## Matching a required maximum zone-centre phonon frequency without LO shift within crystals that contain magnesium

The search covers 13 crystals that contain magnesium. Maximum zone-centre phonon frequency without LO shift is calculated successively with PBEsol in the unnamed code until a value within 20 cm⁻¹ of 597 cm⁻¹ is found. The bulk modulus of each candidate is known from earlier calculations:

\begin{tabular}{lrr}
\hline
candidate & structure & bulk modulus (GPa) \\
\hline
MgCdTe2 & I-42d & 38 \\
MgHfO3 & R3c & 166 \\
MgGeAsN & P3m1 & 71 \\
La3MgO & Pm-3m & 61 \\
MgHfTiO5 & Amm2 & 161 \\
Mg3Te2Se & P3m1 & 39 \\
Mg3ZnO4 & Cmmm & 164 \\
Mg2SiGeO6 & C2/m & 192 \\
MgZr2Ti & P4/mmm & 78 \\
Mg5SeS4 & C2/m & 75 \\
MgHgS2 & P3m1 & 58 \\
MgWN2 & P6\_3/mmc & 273 \\
MgTiCo6C2 & P4/mmm & 240 \\
\hline
\end{tabular}

In earlier results for crystals that contain magnesium, bulk modulus and maximum zone-centre phonon frequency without LO shift mostly rise together: a higher bulk modulus means a higher maximum zone-centre phonon frequency without LO shift. This informs which candidate is tried.

MgHfO3 is calculated first. Result: 749 cm⁻¹. The result exceeds the target. The next choice, MgZr2Ti, has a lower bulk modulus of 78 GPa and gives 253 cm⁻¹. Fitting a straight line to the last two points gives a bulk modulus of about 139 GPa. MgHfTiO5, at 161 GPa, is the nearest match left. It yields 748 cm⁻¹. The search ended without a match. Based on the results so far and the rule that guided the search, the wanted crystal should have a bulk modulus between 78 GPa and 161 GPa. None of the untried candidates lies in that range. The closest result was that of MgHfTiO5, at 748 cm⁻¹.